We screen 11 films with (001) faces for an ionisation energy of 6.923 eV, with a tolerance of 0.100 eV. Each calculation uses LDA in GPAW and treats a single candidate. Structural relaxation preceded these calculations and used r2SCAN. Known values of the band gap, from earlier calculations, are listed for each candidate in the table.

| candidate | crystal structure | film | band gap (eV) |
|---|---|---|---|
| AlAs(001) | Pa-3 | 7.0 Å | 1.663 |
| CdSb(001) | Pbca | 8.5 Å | 0.750 |
| Cs2Se(001) | Pnma | 21.4 Å | 1.531 |
| Si3Sn(001) | Cmcm | 8.0 Å, H-capped | 1.096 |
| HfSnO4(001) | P2_1/c | 5.3 Å | 2.330 |
| CaCl2(001) | Pnnm | 10.3 Å | 4.794 |
| MgS(001) | rock salt | 10.4 Å | 2.725 |
| MgSiO3(001) | C2/c | 7.4 Å | 3.130 |
| CsClO4(001) | F-43m | 4.0 Å | 5.539 |
| PbSe(001) | rock salt | 12.5 Å | 0.991 |
| NaHS(001) | P2_1/m | 11.6 Å | 2.959 |

The choice of candidates follows a trend in earlier results for films with (001) faces. There, a larger band gap mostly comes with a higher ionisation energy.

The first candidate is CdSb(001). Its ionisation energy comes out as 4.754 eV.

This falls short of the target. The next candidate has a larger band gap. We choose NaHS(001), with 2.959 eV, which yields 5.457 eV.

The result is too low. We therefore pick a crystal with a larger band gap: CaCl2(001), at 4.794 eV. It gives 6.946 eV.

The search is complete after three runs, as this crystal meets the target within the tolerance.